# Finding the pressure that gives Al3Ga4As6P (R3m) a set lattice parameter c

We want the pressure at which the lattice parameter c of Al3Ga4As6P (R3m) reaches 67.8660 Å, within 0.0800 Å. SCAN calculations in VASP answer this. Only a fixed set of settings is available: 0, 1.5, 3 and 6 GPa.

We start at 0 GPa. The result is 68.3054 Å. Our current result is too high. Because pressure usually shortens the lattice parameters, we choose 1.5 GPa next. That run gives 67.8912 Å. That is close enough to 67.8660 Å, and we stop here after two runs.